## Tuning the minimum direct gap of HfSi2GeO8 (Pmmm) through the pressure

The question addressed by these PW91 calculations in Quantum ESPRESSO 7.5 is at which pressure the minimum direct gap of HfSi2GeO8 (Pmmm) equals 1.899 eV, within a tolerance of 0.010 eV. Before these calculations, all structures were relaxed with r2SCAN. Only the settings 0, 5, 10 and 20 GPa were available for the runs.

We start at 0 GPa, where the calculation yields 1.841 eV. The opening run sat at one end of the available settings, and the value it produced was too low. The remaining candidates all lie on one side, so 10 GPa comes next. Its result is 1.961 eV. According to a straight line through the previous two runs, the target lies at about 4.8 GPa. At 5 GPa, the setting closest to this, the calculation gives 1.904 eV. The result lies within the tolerance, and the search is complete after three runs.